# Search over strain along [111] under uniaxial stress for a target transverse strain of TiW (CsCl type)

The target was a transverse strain of -0.9 % for TiW (CsCl type), with a tolerance of 0.1 %, and the setting to find was the strain along [111] under uniaxial stress. All runs used PBE in VASP 6.6.1. I was limited to runs at -2.4, -1.2, +1.2 and +2.4 %, so no intermediate settings were tried.

My first run was at +1.2 %. It gave -0.4 %. The result so far was too high, and a crystal that is stretched in one direction usually shrinks across it. That pointed to +2.4 % as the next setting, which gave -0.9 %. With that run inside the tolerance, the search was complete after two runs.